To find which of 8 crystals of space group P6_3mc reaches an effective hole mass of 0.87 mₑ to within 0.03 mₑ, candidates were calculated in turn using PBE as implemented in the unnamed code. The band gap of each candidate is known from earlier calculations and is listed in the following table.

```
candidate	band gap (eV)
ScGa2N3	2.08
ZnTe	1.09
HfSiC2	1.03
ZnSe	1.17
La4MgS6O	2.74
ZnS	2.03
Li6MgO4	4.32
GeSnC2	1.21
```

Earlier results for crystals of space group P6_3mc show that those with a larger band gap mostly have a larger effective hole mass, and this trend guided the choice. Starting with ScGa2N3, the calculation gives an effective hole mass of 0.63 mₑ. Too low a value calls for a larger band gap, so La4MgS6O, with 2.74 eV, follows and gives 0.86 mₑ. This crystal is therefore the one that was sought, and the search ended there.